Using r2SCAN+rVV10 in the unnamed plane-wave code, calculate the ionisation energy of 14 films with (11-20) faces that contain oxygen one by one until one comes to 7.33 eV within 0.10 eV.

Previously calculated band gap per candidate:

| candidate | crystal structure | film | band gap (eV) |
|---|---|---|---|
| NaBiO3(11-20) | R-3 | 5.6 Å | 1.446 |
| LiNbO3(11-20) | R3c | 10.3 Å | 3.611 |
| SrTa2O6(11-20) | P-31m | 10.6 Å | 4.678 |
| Y2ZnNiO6(11-20) | R-3 | 5.4 Å | 0.659 |
| LiTaO3(11-20) | R3c | 7.8 Å | 3.588 |
| InCuO2(11-20) | P6_3/mmc | 6.7 Å | 0.540 |
| In2O3(11-20) | R-3c | 11.0 Å | 1.060 |
| MgZn3O4(11-20) | P3m1 | 6.6 Å | 2.201 |
| ZrGe2O6(11-20) | P-31m | 9.8 Å | 4.204 |
| LaY3O6(11-20) | P3m1 | 7.4 Å | 3.201 |
| MgZnO2(11-20) | R3m | 6.5 Å | 2.348 |
| InGaZnO4(11-20) | R3m | 6.7 Å | 2.097 |
| CaSnO3(11-20) | R-3 | 5.5 Å | 2.795 |
| NaCoO2(11-20) | R-3m | 8.7 Å | 0.512 |

Earlier results for films with (11-20) faces that contain oxygen show that those with a larger band gap mostly have a higher ionisation energy. Used this to choose the next candidate.

Started with NaCoO2(11-20). Its ionisation energy comes out at 3.70 eV. Too low, so next a crystal with a larger band gap: ZrGe2O6(11-20) (band gap 4.204 eV), which gives 7.88 eV. Linear estimate from the last two results: target near a band gap of 3.718 eV. Closest remaining candidate is LiNbO3(11-20) (3.611 eV). Result: 7.30 eV. This crystal meets the target of 7.33 eV. Search ended after three runs.